## Adjusting the biaxial strain in the (10-10) plane to set the volume per atom of AlN (P6_3/mmc)

For AlN (P6_3/mmc), the aim was to find the biaxial strain in the (10-10) plane at which the volume per atom came to 9.783 Å³, to within 0.020 Å³. This was done by calculations with SevenNet-l3i5, using SevenNet 0.13.0. No settings other than -1.5, -0.75, 0, +0.75 and +1.5 % could be used for the runs.

Starting at 0 %, the calculation gave 9.870 Å³.

So far the result had been too high. It is known that stretching a crystal usually gives it more volume. The search therefore moved to −0.75 %, and this gave 9.791 Å³. The result was therefore close enough to the target of 9.783 Å³, and no further runs were made.